## Selecting from crystals of space group P3m1 that contain carbon by formation energy

Among 11 crystals of space group P3m1 that contain carbon, which one has a formation energy of 0.81 eV/atom, within 0.04 eV/atom? To answer this, we calculate the formation energy with rev-vdW-DF2 in CP2K, one candidate after another. Earlier calculations give the volume per atom for every candidate. The following table lists them.

| candidate | volume per atom (Å³) |
|---|---|
| PtSiSnC | 16.7 |
| HfSiC2 | 13.1 |
| ZrSiC2 | 13.4 |
| TiSiC2 | 11.8 |
| Si3Ge2C3 | 14.1 |
| TaSiC2 | 12.3 |
| VMoC | 11.7 |
| Nb4Ge3Pb4C5 | 20.5 |
| Ge3Sn4Pb4C5 | 22.9 |
| AlBTeC | 15.5 |
| AlBCS | 12.1 |

Earlier results for crystals of space group P3m1 that contain carbon show a pattern. Those with a larger volume per atom mostly have a higher formation energy. This guides the choice of candidates. The starting candidate is AlBCS. The value obtained is 0.07 eV/atom. Too low. We move to a larger volume per atom and select Nb4Ge3Pb4C5, with 20.5 Å³. There the value is 0.79 eV/atom. This crystal meets the requirement, and the search ends.